### Screening crystals of space group Pnma for a prescribed Young's modulus

Calculations with PBEsol in VASP 6.6.1 are used to search 10 crystals of space group Pnma for one with a Young's modulus of 281.9 GPa, within 10.0 GPa. Only one candidate is calculated at a time. The volume per atom of each candidate is known from earlier calculations and is listed in the table below.

```
candidate	volume per atom (Å³)
HfNiSi	14.230
TlAgSe	23.399
Sr2Ge	32.539
PbCl2	25.547
Sr2Pb	37.611
ScPdSi	16.123
ZrMoSi	16.527
AlPt	15.133
Sr2Si	32.083
ZnSiO3	8.319
```

The selection is guided by earlier results for crystals of space group Pnma, in which a larger volume per atom mostly accompanies a lower Young's modulus.

A first calculation is made for Sr2Si, giving 45.9 GPa. As the result is too low, HfNiSi is taken next, its volume per atom of 14.230 Å³ being smaller. The calculation gives 280.4 GPa. The crystal sought has thus been found, after two runs.